Among 10 films that contain magnesium, we look for one with a surface energy of 1.44 J/m², to within 0.04 J/m². Candidates are calculated one after another with PET-OMat-S+D3(BJ) in UPET. Earlier calculations give the mean nearest-neighbour distance of each candidate:

| candidate | crystal structure | film | mean nearest-neighbour distance (Å) |
|---|---|---|---|
| MgTi2O5(001) | Cmcm | 5.1 Å | 1.82 |
| MgZnO2(11-20) | R3m | 9.7 Å | 1.94 |
| Mg4TeSe3(010) | Cm | 10.8 Å | 2.56 |
| MgZn2Cd2Te5(11-20) | R3m | 6.7 Å | 2.69 |
| MgTa2O6(001) | P4_2/mnm | 18.4 Å | 1.95 |
| LiMgN(101) | P4_2/mmc | 11.5 Å | 2.08 |
| MgO(001) | rock salt | 4.2 Å | 2.11 |
| MgZnCd3Te5(11-20) | R3m | 4.5 Å | 2.71 |
| MgZn4Se4S(11-20) | R3m | 6.0 Å | 2.39 |
| MgZn3O4(11-20) | P3m1 | 6.5 Å | 1.92 |

Earlier results for films that contain magnesium show that those with a larger mean nearest-neighbour distance mostly have a lower surface energy. This guides the choice of the next candidate. The calculation for Mg4TeSe3(010), the first candidate, gives 0.53 J/m². Below the target: the next choice is LiMgN(101), with a smaller mean nearest-neighbour distance of 2.08 Å, giving 1.16 J/m². The linear estimate from the last two results places the target near a mean nearest-neighbour distance of 1.87 Å. The closest candidate left is MgZn3O4(11-20) (1.92 Å), which yields 1.32 J/m². Too low, so we move to a smaller mean nearest-neighbour distance. For MgTi2O5(001), with 1.82 Å, the result is 1.46 J/m². The match is within the tolerance, so the search over crystals is complete.